Target: a density of 8.371 g/cm³ for NbN (NiAs type), within 0.006 g/cm³. The setting to vary is the strain along [1-100] under uniaxial stress. All runs use PBEsol in SIESTA 5.4.2. Only -1.5, -0.75, 0, +0.75 and +1.5 % can be used. Other settings are not available for runs.

The first run is at 0 %. It gives 8.440 g/cm³. The value so far is too high. It is known that stretching a crystal usually lowers its density. The next setting is therefore +1.5 %. It gives 8.375 g/cm³. The result meets the target of 8.371 g/cm³ within the tolerance. The search stops after two runs.